**Search over pressure for a chosen volume per atom of YScAlN3 (C2/m)**

This search determined the pressure at which the volume per atom of YScAlN3 (C2/m) equalled 11.703 Å³ within 0.020 Å³, using PBE in VASP 6.6.1. The available settings were limited to 0, 1.5, 3 and 6 GPa, and no runs were made at other values.

At 0 GPa, the starting point, the result was 11.805 Å³. 3 GPa was tried next and gave 11.604 Å³. It had been chosen because the value was too high and because pressure lowers the volume per atom. From the last two runs, a linear estimate placed the target at roughly 1.5 GPa. The nearest setting available was 1.5 GPa, which gave 11.702 Å³. This met the tolerance, and the search stopped after three runs.

Each of the runs described above appears in the table below, in the order in which it was made.

```
pressure (GPa)	volume per atom (Å³)
0	11.805
3	11.604
1.5	11.702
```